At which share of O replaced by F does the distance to the site's neighbours of SnO2 (rutile) reach 2.3559 Å, within 0.0100 Å? Calculations with PET-OMat-S in UPET answer this question. Only the following settings are available for the runs: 0, 6.25, 12.5 and 25 %.

With the first setting, 12.5 %, the value is 2.2930 Å. With the value below the target and only one run so far, a second run at 6.25 % is needed. It yields 2.2609 Å. According to a straight line through the last two runs, about 24.7 % should meet the target. The run at 25 %, the closest setting, gives 2.3499 Å. Since the result falls within the tolerance of the target, the search ends.